# Search over pressure for a target lattice parameter c in Ti (P6/mmm)

This section describes a search for the pressure that brings the lattice parameter c of Ti (P6/mmm) to 2.7839 Å, within a tolerance of 0.0050 Å. All runs used PBEsol in the unnamed code. The setting can take only the values 0, 4, 8 and 12 GPa, and no other values were available for the calculations.

Starting at 4 GPa, we obtain 2.7720 Å.

At this point the value is too low. It is known that pressure usually shortens the lattice parameters. Following this, we chose 0 GPa, which gives 2.7987 Å.

The search ends without a setting that satisfies the tolerance. Although the target of 2.7839 Å falls between the results at 0 GPa and 4 GPa, both miss it by more than the tolerance. The nearer result is that of 4 GPa, at 2.7720 Å, and interpolating linearly gives about 2.2 GPa.